Here the candidates are 14 crystals that contain beryllium, and the target is a minimum direct gap of 1.768 eV within 0.100 eV. We compute it with HSE06 in VASP for one crystal at a time. We did not relax the structures again, since they had already been relaxed with PBEsol. Below is the mean atomic mass of each candidate, known before the search starts.

<table>
<tr><th>candidate</th><th>structure</th><th>mean atomic mass (u)</th></tr>
<tr><td>Zn3Be2Se4S</td><td>I-4m2</td><td>56.2</td></tr>
<tr><td>LiBeAs</td><td>P4/nmm</td><td>30.3</td></tr>
<tr><td>BeCd2Te3</td><td>P3m1</td><td>102.8</td></tr>
<tr><td>Be2Cd3Se4S</td><td>I-4m2</td><td>70.3</td></tr>
<tr><td>BeS</td><td>wurtzite</td><td>20.5</td></tr>
<tr><td>BeCd3TeSe3</td><td>P3m1</td><td>88.8</td></tr>
<tr><td>Be5SeS4</td><td>I-4m2</td><td>25.2</td></tr>
<tr><td>Mg3Be2Se4S</td><td>I-4m2</td><td>43.9</td></tr>
<tr><td>CaBe2P2</td><td>P-3m1</td><td>24.0</td></tr>
<tr><td>BeSe</td><td>wurtzite</td><td>44.0</td></tr>
<tr><td>BeCd3SeS3</td><td>P3m1</td><td>65.2</td></tr>
<tr><td>BeCd4Te5</td><td>R3m</td><td>109.7</td></tr>
<tr><td>Zn2BeS3</td><td>Imm2</td><td>39.3</td></tr>
<tr><td>ZnBe3Se2S2</td><td>R3m</td><td>39.3</td></tr>
</table>

Previous results for crystals that contain beryllium indicate that the minimum direct gap is mostly smaller when the mean atomic mass is higher. That helps us choose among the candidates.

The first calculation, for Be2Cd3Se4S, gives 2.044 eV. The value exceeds the target, so BeCd3TeSe3, with a higher mean atomic mass of 88.8 u, comes next and gives 1.831 eV. This crystal matches the target of 1.768 eV, and the search ends after two runs.